Calculations with PET-MAD-S 1.6 in UPET were used to locate the share of Pd replaced by Au at which the mean nearest-neighbour distance of SrPd2Ge2 (I4/mmm) came to 2.7461 Å, within 0.0030 Å. Only the settings 0, 25, 50, 75 and 100 % were available for the calculations.

At 75 %, the initial run resulted in 2.7310 Å. The result fell short of the target. Since one run could not indicate the direction, a further run followed at 25 %, which gave 2.6985 Å.

A linear estimate based on the last two runs gave about 98 %, and the next calculation was made at the nearest setting, 100 %. It gave 2.7465 Å. With this value within the tolerance, the search ended.